Target: volume per atom of Si3Sn (P-4m2) at 24.3 Å³ ± 0.1 Å³. Variable: biaxial strain in the (001) plane. Method PBE, program VASP. Runs are available only at -3, -1.5, 0, +1.5 and +3 %.

Initial setting 0 %, result 23.9 Å³.

+3 % was chosen next because stretching a crystal usually gives it more volume and the value so far is too low. It gives 24.7 Å³.

A line through the last two results gives about +1.5 %. Nearest setting is +1.5 %, result 24.3 Å³.

That meets the tolerance. No further runs needed.

The runs so far are listed below in chronological order.

| strain (%) | volume per atom (Å³) |
|---|---|
| 0 | 23.9 |
| 3 | 24.7 |
| 1.5 | 24.3 |